## Search among crystals of space group Pmm2 for a chosen density

Question: which of 9 crystals of space group Pmm2 has a density of 9.84 g/cm³, within 0.20 g/cm³? Method: PBEsol in VASP, one candidate per run.

The mean atomic mass is available for all candidates before the search. The list follows.

| candidate | mean atomic mass (u) |
|---|---|
| NbPb2AsO6 | 67.8 |
| MgCrPBr | 46.8 |
| ZnSiSbP | 61.5 |
| RbGaSeO | 62.5 |
| TaNbSiGe | 93.6 |
| Hf5W3Si6Ge2 | 109.9 |
| NiCu4PdSn2 | 82.1 |
| LiHf2InO6 | 57.5 |
| TiCrN2 | 32.0 |

Among crystals of space group Pmm2, those with a higher mean atomic mass mostly have a higher density. The search uses this as a guide.

The first candidate is MgCrPBr. Its density comes out at 3.19 g/cm³. The result is below the target. The next candidate should have a higher mean atomic mass. Hf5W3Si6Ge2, at 109.9 u, gives 11.07 g/cm³. Linear estimate from the last two results: mean atomic mass of about 100.1 u. Nearest remaining candidate: TaNbSiGe, at 93.6 u. Result: 9.66 g/cm³. This crystal is the match. The search took three runs.